**The density of states near the Fermi level of YAu (CsCl type) as a function of thickness of a film with (110) faces: locating a target value**

At what thickness of a film with (110) faces does the density of states near the Fermi level of YAu (CsCl type) reach 0.86 states/eV per atom, to within 0.01 states/eV per atom? We answer this with PBE calculations in GPAW 26.7.0. Calculations are available only at 5.1, 7.6, 10.2 and 12.7 Å, so the answer has to be one of these settings.

We begin at 10.2 Å and obtain 0.80 states/eV per atom.
The result lies below the target, and the direction is not yet known, so we add a run at 5.1 Å. It gives 0.96 states/eV per atom.
Between 5.1 Å and 10.2 Å the result must cross the target. At 7.6 Å, within that interval, we obtain 0.86 states/eV per atom.
That is close enough to 0.86 states/eV per atom, and the search stops after three runs.